## Identification of a crystal with a target band gap among crystals that contain sulfur

Among 8 crystals that contain sulfur, the one with a band gap of 1.54 eV, within 0.09 eV, was sought. The band gap was calculated for one candidate at a time at the MS0 level with VASP. All calculations were performed on geometries previously relaxed with HSE06. The following table gives the known mean atomic mass for each candidate.

| candidate | structure | mean atomic mass (u) |
|---|---|---|
| YS2 | C2/m | 51.01 |
| ZnGaAsS | R3m | 60.52 |
| Mg2CdSeS2 | Cmc2_1 | 50.69 |
| GeS2 | I-42d | 45.58 |
| Ga4CdSb4S | R3m | 91.04 |
| Ag3AsS4 | Pmn2_1 | 65.85 |
| BeAg2SnS4 | I-4 | 58.96 |
| InAg2BS4 | I-4 | 58.70 |

Candidates were selected with the help of earlier results for crystals that contain sulfur, which show that a higher mean atomic mass mostly coincides with a smaller band gap.

The calculation for BeAg2SnS4, chosen as the first candidate, yielded 1.42 eV.

The result lay below the target. Accordingly, a candidate with a lower mean atomic mass was selected, namely InAg2BS4 (58.70 u), which gave 1.49 eV.

This crystal matches the target of 1.54 eV within the tolerance and was accordingly taken as the result of the search.